This section describes a search: at which biaxial strain in the (11-20) plane does the minimum direct gap of SiC (P6_3mc) come to 2.87 eV, within 0.01 eV? The calculations were done with PBEsol, using VASP. Keep in mind that calculations can be run only at 0, +0.8, +1.6 and +2.4 %, so the answer has to be one of these settings.

The first run, at 0 %, gives 3.02 eV.

Because the first run already sat at the end of the range and came out too high, every remaining setting lies on one side of it. We therefore continued with +1.6 % and obtained 2.92 eV.

From the last two runs, a linear estimate gives about +2.40 %. At +2.4 %, the nearest available setting, the result is 2.87 eV.

This is within the tolerance, so the search ends here.